**Finding the pressure at which Si3CO8 (C2/m) has a desired lattice parameter a**

To establish the pressure at which the lattice parameter a of Si3CO8 (C2/m) equaled 8.6219 Å to within 0.0200 Å, a series of PBE calculations was run in Quantum ESPRESSO 7.5. Only the settings 0, 4, 8 and 12 GPa were available for the calculations.

The first run, at 0 GPa, gave 8.7568 Å.

Because pressure usually shortens the lattice parameters and the last result was too high, the search proceeded to 4 GPa. This run gave 8.6346 Å.

The result was accordingly accepted as matching the target of 8.6219 Å, and the search was stopped.